Which of 14 crystals of three elements has a maximum zone-centre phonon frequency without LO shift of 1037 cm⁻¹, within 30 cm⁻¹? The maximum zone-centre phonon frequency without LO shift is calculated for one candidate at a time with PBE+D3(BJ) in the unnamed plane-wave code. The candidates, with their known mean atomic mass:

\begin{tabular}{lrr}
\hline
candidate & structure & mean atomic mass (u) \\
\hline
GaInSe3 & R3m & 84.29 \\
Sc2Br3Cl3 & R3 & 54.50 \\
Bi3SbSe6 & R-3m & 122.25 \\
BiSbS3 & R3m & 85.38 \\
NbMoSe4 & Pmma & 84.12 \\
Zn3In2Te6 & P3m1 & 108.31 \\
PtSnS4 & C2/m & 73.67 \\
LuNbSe4 & P-6m2 & 97.29 \\
Bi4Se3O3 & C2 & 112.08 \\
ZrHfSe4 & C2/m & 97.60 \\
InAuF4 & Cmmm & 64.63 \\
HfSiO4 & F-43m & 45.10 \\
ZrSnSe4 & P2/m & 87.64 \\
V2Mo2O11 & R-3m & 31.32 \\
\hline
\end{tabular}

Earlier results for crystals of three elements show that those with a higher mean atomic mass mostly have a lower maximum zone-centre phonon frequency without LO shift, which guides the choice of candidates.

1. Starting with PtSnS4, the result is 330 cm⁻¹.
2. Since the value is too low, HfSiO4 follows, with its lower mean atomic mass of 45.10 u. The result is 1055 cm⁻¹.

The search ends here, as this crystal fulfils the requirement.